### Finding the share of Al replaced by Ga that gives AlAgS2 (P3m1) the Debye temperature we want

Which share of Al replaced by Ga gives AlAgS2 (P3m1) a Debye temperature of 308.6 K, to within 4.0 K? We find out by calculating with PBEsol in GPAW 26.7.0. Here the calculations cover 0, 33.3, 66.7 and 100 % and no other settings.

At 0 %, our first calculation gives 354.3 K.

Starting at an end of the range, we get a value that is too high. That leaves one direction to search in. 66.7 % comes next and gives 308.1 K. Close enough: the result sits within the tolerance, so the search ends here.